Which of 11 crystals that contain lithium has a formation energy of -2.44 eV/atom, within 0.08 eV/atom? The formation energy is calculated with SevenNet-0+D3(BJ) in SevenNet, one candidate at a time. Earlier calculations give the mean nearest-neighbour distance of each candidate:

```
candidate	structure	mean nearest-neighbour distance (Å)
LiInO2	P4/nmm	1.9992
LiBF4	Cmcm	1.5075
LiTa2AuO6	R3	2.0110
Li3PSe3S	Cm	2.2474
Li4Si3GeO10	P1	1.7020
LiTa2AgO6	R3	2.0012
KLiTaNbS6	R3	2.3815
BaLi2MgP2O8	P-3m1	1.7231
Li3PSe2S2	Fmm2	2.2332
LiAlF4	Cmmm	1.8387
Li8SnO6	R-3	1.9196
```

The search is guided by earlier results for crystals that contain lithium, in which a larger mean nearest-neighbour distance mostly came with a higher formation energy. For LiBF4, the first candidate, the formation energy is -2.94 eV/atom. Since the value is below the target, the search moves to a larger mean nearest-neighbour distance. Li4Si3GeO10, at 1.7020 Å, yields -2.52 eV/atom. The search ends with this crystal.